## Searching films that contain platinum for a wanted maximum atomic spin moment

The question was which of 10 films that contain platinum had a maximum atomic spin moment of 4.08 μB, within 0.09 μB. We calculated the maximum atomic spin moment one candidate at a time, with WC in FLEUR. The geometries came from an earlier relaxation with PBE. Each candidate had a density of states near the Fermi level from previous calculations. These values are listed below.

```
candidate	crystal structure	film	DOS within 0.2 eV of the Fermi level (states/eV per atom)
Fe2NiPt3(001)	P2/m	19.8 Å	1.0
Co2Ni2PdPt(001)	–	13 Å, Pd at the surface	1.3
Co2PdPt(110)	Pmmm	8.7 Å	1.3
AlCo2Ni2Pt(001)	–	13 Å, Al at the surface	1.2
CoPt(101)	P4/mmm	10.9 Å	1.2
MnPt3(111)	Cu3Au type	11.3 Å	0.9
CoNiPt(001)	–	13 Å, Pt at the surface	1.3
Ni2Pd3Pt5(101)	–	11 Å, Ni at the surface	2.0
FeCo2Pt(110)	–	8 Å, Pt at the surface	1.1
Ni3Pt(111)	Cu3Au type	6.3 Å	1.9
```

For films that contain platinum, earlier data linked density of states near the Fermi level and maximum atomic spin moment. A higher density of states near the Fermi level mostly came with a smaller maximum atomic spin moment. That guided which candidate we tried. CoPt(101) was calculated first. The maximum atomic spin moment was 1.99 μB. That was too low. So a crystal with a lower density of states near the Fermi level came next: MnPt3(111), with 0.9 states/eV per atom. It gave 4.02 μB. The crystal matched the target. We stopped here.